The question was which of 11 crystals of space group I4/mmm had a maximum zone-centre phonon frequency without LO shift of 349.2 cm⁻¹, within 70.0 cm⁻¹. The maximum zone-centre phonon frequency without LO shift was calculated for one candidate at a time with PET-OMAD-S in UPET. The table below lists the mean nearest-neighbour distance of the candidates, as obtained in earlier calculations.

```
candidate  mean nearest-neighbour distance (Å)
KAu2BN2                                 1.9630
CaC2                                    1.6866
MgC2                                    1.5651
Hf2TaC3                                 2.2435
Ca4Sb2O                                 2.6557
RbN2                                    1.7281
InBi2N3                                 2.2419
SrSnBi2                                 3.4312
SrC2                                    1.7536
Ga4Ag3                                  2.8499
Sr2TiO4                                 2.0960
```

For crystals of space group I4/mmm, a larger mean nearest-neighbour distance had mostly coincided with a lower maximum zone-centre phonon frequency without LO shift in earlier results, so candidates were selected with this in mind. First, KAu2BN2 was calculated, with a result of 1657.5 cm⁻¹. The value exceeded the target, and Ga4Ag3, whose mean nearest-neighbour distance of 2.8499 Å was larger, was calculated next. It gave 158.7 cm⁻¹. Based on a linear estimate from the last two results, the target corresponded to a mean nearest-neighbour distance of about 2.7372 Å. Next came Ca4Sb2O, the nearest remaining candidate (2.6557 Å), which gave 346.0 cm⁻¹. The search therefore ended with this crystal, which came within the tolerance of the target.